Our task is to find, among 14 crystals of space group P3m1, a crystal whose maximum atomic spin moment is 4.3 μB, within 0.1 μB. Each candidate is calculated in turn with PBEsol, using VASP 6.6.1.

For each candidate, the table lists the volume per atom from earlier calculations.

| candidate | volume per atom (Å³) |
|---|---|
| MgMnCdO3 | 13.695 |
| NiCu | 10.827 |
| Co4NiRh | 11.081 |
| Mg3Co5O8 | 11.386 |
| MgCdCoO3 | 12.917 |
| FeCo3Pd2 | 12.118 |
| MnCoMo2Ge2 | 13.560 |
| CoNi2Cu2Pt | 11.739 |
| Mn2TeS | 25.050 |
| Al2CoNi | 12.565 |
| HfCo2Cu | 13.350 |
| CrNiTeS | 16.022 |
| AlCo | 12.481 |
| MnPdBiSb | 20.958 |

For crystals of space group P3m1, earlier results suggest that volume per atom and maximum atomic spin moment mostly rise together. A candidate with a larger volume per atom is therefore likely to have a larger maximum atomic spin moment, and we choose accordingly.

The search opens with Mg3Co5O8. Its maximum atomic spin moment is 2.5 μB. This is too low, so we turn to a crystal with a larger volume per atom: CrNiTeS, whose volume per atom is 16.022 Å³. It gives 2.5 μB. We fall short of the target, so the next candidate is MnPdBiSb, with a larger volume per atom of 20.958 Å³. Its result is 3.4 μB. The value lies below the target. Moving to a larger volume per atom, we calculate Mn2TeS, whose volume per atom is 25.050 Å³, and get 4.3 μB. The search is finished, since this crystal comes close enough to 4.3 μB. It took four runs.